Searching among crystals that contain bismuth for a wanted minimum direct gap

Here we search 12 crystals that contain bismuth for one with a minimum direct gap of 1.4 eV, with a tolerance of 0.1 eV. Each step is a PBEsol calculation in VASP 6.6.1 for a single candidate. The following table collects the volume per atom of each candidate from earlier calculations.

| candidate | structure | volume per atom (Å³) |
|---|---|---|
| Ba2TaBiO6 | C2/m | 15.67 |
| Sc3BiO6 | R3 | 12.53 |
| K4CdBi2 | R-3m | 45.74 |
| CsBiSe2 | R-3m | 33.11 |
| YBi2IO4 | P4/mmm | 17.97 |
| LuYBi2O6 | P3m1 | 14.00 |
| Al4BiSb3 | Pmm2 | 29.96 |
| CuBiTe2 | Pnma | 29.06 |
| Sc2AlBiO6 | P-6m2 | 12.82 |
| SnPbBi2O6 | Pmm2 | 16.70 |
| LiHfTiBiO6 | F-43m | 12.32 |
| VPb2BiO6 | Pmm2 | 15.97 |

Earlier results for crystals that contain bismuth show that those with a larger volume per atom mostly have a smaller minimum direct gap. We can use this to guide our choice. Starting with K4CdBi2, we get a minimum direct gap of 0.5 eV. We are below the target, so we go to CsBiSe2, whose volume per atom of 33.11 Å³ is smaller. This gives 1.4 eV. This lies within the tolerance, so the search ends with this crystal.